This section searches for the biaxial strain in the (001) plane that gives Al2GaBAs4 (P-42m) a mean nearest-neighbour distance of 2.2744 Å, within 0.0010 Å, using GFN1-xTB in tblite. Only the settings -1.2, 0, +1.2 and +2.4 % can be used for runs.

A first run at +1.2 % yields 2.2653 Å.

The next run uses +2.4 %. It was chosen because the value so far is too low and because stretching a crystal usually moves its atoms apart. The result is 2.2737 Å.

Since this is close enough to 2.2744 Å, within the tolerance, no further runs are needed. The search took two runs in total.